Finding the pressure that gives ZrNb5N6 (R32) the wanted lattice parameter a

Let's find which pressure brings the lattice parameter a of ZrNb5N6 (R32) to 5.1640 Å, within 0.0020 Å. The calculations use PBEsol in Quantum ESPRESSO. Runs exist for 0, 1.5, 3 and 6 GPa. Those are the only settings we can pick from.

Our first setting is 0 GPa, and it gives 5.1752 Å. The value so far is too high. We know that pressure usually shortens the lattice parameters, so the next setting should lie on the side that corrects this. That points to 3 GPa, which gives 5.1595 Å.

If we draw a straight line through the last two runs, it reaches the target at about 2.1 GPa. The nearest setting we can use is 1.5 GPa, and that gives 5.1673 Å. Between 1.5 GPa and 3 GPa there is no other setting to try, and the target of 5.1640 Å lies between their results. Neither is within the tolerance. The best we have is 1.5 GPa, with 5.1673 Å. A straight-line interpolation suggests the target would sit near 2.1 GPa.